# Picking one of the crystals that contain arsenic by its bulk modulus

Among 14 crystals that contain arsenic, which one has a bulk modulus close to 72.3 GPa? We accept anything within 2.0 GPa. Each run is an LDA calculation in GPAW. Here is the mean nearest-neighbour distance of each candidate. We know these from earlier calculations.

| candidate | mean nearest-neighbour distance (Å) |
|---|---|
| GaAs (Pa-3) | 2.42 |
| AlGa2AsP2 (I-4m2) | 2.37 |
| Ga3InAs4 (P-43m) | 2.47 |
| Be2AsI (P3m1) | 2.24 |
| BaMg2As2 (P-3m1) | 2.79 |
| Al3Sb2As (I-4m2) | 2.55 |
| In3As2P (Imm2) | 2.55 |
| BaAgAs (P6_3/mmc) | 2.88 |
| BaLiAs (P-6m2) | 2.84 |
| RbMg4As2P (P4/mmm) | 2.73 |
| In3SbAs2 (I-4m2) | 2.65 |
| GaIn2As3 (Imm2) | 2.50 |
| Al2AsP (R3m) | 2.38 |
| AlGaBAs3 (P3m1) | 2.25 |

Earlier results give us a hint for crystals that contain arsenic. Those with a larger mean nearest-neighbour distance mostly have a lower bulk modulus. We let this guide the choice.

The first candidate is In3SbAs2. Its bulk modulus comes out at 56.1 GPa. We fell short. So we pick Ga3InAs4, which has a smaller mean nearest-neighbour distance of 2.47 Å. The result is 71.8 GPa. That result falls inside the tolerance. The search ends here with this crystal, after two runs.